Here is our question. At which strain along [010] under uniaxial stress does the maximum atomic spin moment of Sr2MnO3 (Immm) reach 2.79 μB, within 0.01 μB? We answer it with PBEsol calculations in the unnamed plane-wave code. Keep in mind that only a few settings are available. They are -1, -0.5, 0, +0.5 and +1 %.

At 0 %, the first calculation yields 2.74 μB. The value falls short of the target. To learn which way to go, we need another point. At −1 % we obtain 2.70 μB. A linear estimate from the last two runs points to about +1.25 %. We cannot use that exact value. The closest setting is +1 %, and it gives 2.79 μB. We have hit the target within the tolerance. The search is over.